The search covers 13 crystals of space group R-3m and stops at one whose effective hole mass is 2.004 mₑ, within 0.040 mₑ. Calculations use PBEsol in the unnamed code, one candidate per run. The following table lists the minimum direct gap for each candidate, taken from earlier calculations.

```
candidate  minimum direct gap (eV)
Sr3P2O8                      5.757
Zr4GeO10                     2.375
YScIn2N4                     1.935
MgCN2                        4.493
YSc2Al2N5                    1.334
YAuO2                        2.526
Ca6As3P                      0.869
LiScO2                       3.844
Li2HCl                       3.889
YSc2Ga2N5                    1.514
Cs2Ge2O3                     0.964
LiSbSe2                      0.546
Sc4InN5                      1.344
```

The choice of candidate follows a trend from earlier results for crystals of space group R-3m: where the minimum direct gap is larger, the effective hole mass is mostly larger as well. The first candidate is Li2HCl, with an effective hole mass of 0.739 mₑ. Since the value is below the target, a crystal with a larger minimum direct gap is chosen next. This is Sr3P2O8, at 5.757 eV, and it gives 2.023 mₑ. The result is close enough to the target, and the search stops at this crystal.